## How the pressure sets the lattice parameter a of Ge4Te3Se (C2/m)

The question here is at which pressure the lattice parameter a of Ge4Te3Se (C2/m) comes to 13.5907 Å, to within 0.0200 Å. Calculations with LDA in CP2K are used to find it. Calculations can be run only at the settings 0, 2, 4 and 8 GPa.

We begin at 4 GPa, which gives 13.3328 Å.

The result is too low. Physics helps with the next choice here: pressure usually shortens the lattice parameters. Following this, we move to 0 GPa, which gives 13.5868 Å.

This value is close enough to the target, so the search is finished.